# Matching a target formation energy among crystals of four elements

Which of 12 crystals of four elements had a formation energy of −0.8447 eV/atom, to within 0.0500 eV/atom, was determined by calculating one candidate at a time with PBEsol in VASP. The mean atomic mass was already known for every candidate, as listed below.

```
candidate	structure	mean atomic mass (u)
Ti2CoNiSi2	Amm2	44.9
Al2Ga3As2P3	Imm2	50.6
AlGaMo4C2	P-6m2	63.1
Al3CuP2Se2	P-4m2	45.5
ScAl2GaN4	R3m	28.1
BaTi2PbO6	P4mm	53.6
GePbSeS	Pmn2_1	97.7
Mg3ZnS2O2	Cmmm	29.3
Li3Zr2Ir3B	R3m	87.9
MgHg2Te2S	P3m1	118.8
Sc3Al2GaN6	C2/m	28.5
NbAl2WN4	P3m1	48.3
```

Among crystals of four elements, a higher mean atomic mass had mostly gone with a higher formation energy in earlier results, and the candidates were chosen accordingly. Al3CuP2Se2 was calculated first and gave −0.5839 eV/atom. Since the value was above the target, the search moved to a lower mean atomic mass with Mg3ZnS2O2, at 29.3 u, which gave −1.5346 eV/atom. A linear estimate through the last two results suggested a mean atomic mass near 41.1 u. The nearest remaining candidate, Ti2CoNiSi2 at 44.9 u, yielded −0.8638 eV/atom. With this result, the crystal that had been sought was found after three runs.